For Ga8Se5S3 (P3m1), the biaxial strain in the (0001) plane that brings the minimum direct gap to 1.240 eV within 0.020 eV was sought through calculations with PBE+D3(BJ) in the unnamed plane-wave code. The settings available for the runs are limited to -1, -0.5, 0, +0.5 and +1 %.

A first run was made at +1 % and gave 0.807 eV.

With the first run placed at the end of the range and its value found to be too low, the settings on one side were excluded. The calculation at 0 % followed and gave 1.021 eV.

By a linear estimate, the target is reached at about -1.02 %. The run at the nearest setting, -1 %, yielded 1.247 eV.

As this falls within the tolerance, no further settings were examined.